The task is to find, among 11 crystals of two elements, a crystal whose melting point lies within 50.00 K of 1077.32 K. Candidates are calculated one after the other with PBEsol in VASP. Melting points come from a machine-learned potential, with a correction to PBEsol.

Values of the bulk modulus for all candidates come from earlier calculations and are shown here.

| candidate | bulk modulus (GPa) |
|---|---|
| BaAl4 (I4/mmm) | 55.70 |
| Ga2Pt (antifluorite) | 129.80 |
| LiCd (Fd-3m) | 41.38 |
| ZrOs (CsCl type) | 228.69 |
| ZrNi (Cmcm) | 150.43 |
| YSb (rock salt) | 65.46 |
| SrHg (CsCl type) | 33.29 |
| HfRh3 (Cu3Au type) | 249.07 |
| PtSn (NiAs type) | 147.17 |
| InP (zinc blende) | 66.68 |
| AlCo (CsCl type) | 194.00 |

Among crystals of two elements, a higher bulk modulus has mostly gone with a higher melting point in earlier results, and the search uses this as a guide.

The first result is that of InP: 981.46 K. This is too low, so a crystal with a higher bulk modulus is next: Ga2Pt, whose bulk modulus is 129.80 GPa. It gives 1082.31 K. The search ends here, as this crystal is the one that was looked for.